Calculations with WC, run in ABINIT, are used here to find which of 8 crystals that contain oxygen has a band gap of 0.562 eV, within a tolerance of 0.100 eV, testing one candidate at a time.

The mean atomic mass of every candidate is already known and is listed in the table below.

| candidate | mean atomic mass (u) |
|---|---|
| WO3 (ReO3 type) | 57.96 |
| TiSiO4 (F-43m) | 23.32 |
| ZnO (rock salt) | 40.69 |
| SnO2 (Fd-3m) | 50.24 |
| TiGeO4 (F-43m) | 30.75 |
| TiSnO3 (cubic perovskite) | 42.91 |
| BaTiO3 (Amm2) | 46.64 |
| LiO (P4_2/mnm) | 11.47 |

Previous results for crystals that contain oxygen point to a pattern. Those with a higher mean atomic mass tend to have a smaller band gap, and this pattern steers the search. Starting with TiSnO3, we find a band gap of 1.031 eV. Too high, so we move to a higher mean atomic mass. The choice is BaTiO3, whose mean atomic mass is 46.64 u, and its result is 2.096 eV. With BaTiO3, the value went the wrong way despite the rule of thumb. Clearly the mean atomic mass is not the only factor, and the search continues. To bring the value down toward the target, we take WO3, with a higher mean atomic mass of 57.96 u. Its result is 0.549 eV. That result lies within the tolerance, which makes this crystal the one being sought. The search ends after three runs.